We looked for the pressure that brings the entropy at 298 K of MgSiO3 (R-3) to 9.97 J/(K·mol of atoms) (tolerance 0.05 J/(K·mol of atoms)), calculating with PET-OMAD-S in UPET 0.3.1. The settings open to us are limited to 0, 3, 6, 9 and 12 GPa.

At 9 GPa the result is 10.22 J/(K·mol of atoms). That is too high, and one run does not show which way to go, so we tried 6 GPa next, which gives 10.48 J/(K·mol of atoms). The last two points, joined by a straight line, meet the target at about 11.9 GPa. We used 12 GPa, the nearest setting, which gives 9.99 J/(K·mol of atoms). This is close enough to 9.97 J/(K·mol of atoms), and the search ends after three runs.